The task is to find a density of 4.55 g/cm³, within 0.20 g/cm³, among 9 crystals of space group C2/c that contain oxygen. Candidates are calculated one at a time using rev-vdW-DF2 in VASP. The mean atomic masses of the candidates, known in advance, are:

```
candidate  mean atomic mass (u)
OsO4                       50.8
FeO4                       24.0
FeC5O5                     17.8
RuO4                       33.0
CrHg2O4                    73.9
CuSe2O5                    37.7
Hg2WO4                     92.7
Hg2MoO4                    80.2
PdSe2O5                    43.0
```

Earlier results for crystals of space group C2/c that contain oxygen show that those with a higher mean atomic mass mostly have a higher density. This guides the choice of candidates.

First, CrHg2O4: the result is 7.38 g/cm³.

Too high. The next choice is CuSe2O5, whose mean atomic mass of 37.7 u is lower, and its result is 4.53 g/cm³.

This is within the tolerance, so this crystal is the one sought.